# Biaxial strain in the (0001) plane needed for a chosen mean nearest-neighbour distance in MoSnS4 (P-6m2)

We looked for the biaxial strain in the (0001) plane at which the mean nearest-neighbour distance of MoSnS4 (P-6m2) comes to 2.5079 Å, allowing a tolerance of 0.0010 Å. Each run used PBE+D3(BJ) in VASP. Calculations are available only at the following settings: -0.75, 0, +0.75 and +1.5 %.

Starting from 0 %, the first result is 2.5003 Å.

The value so far is too low. Since stretching a crystal usually moves its atoms apart, the next setting to try is +0.75 %, which gives 2.5082 Å.

That meets the target within the tolerance, which ends the search after two runs.

To hit 2.5079 Å exactly, interpolation between the runs suggests a setting of about +0.722 %.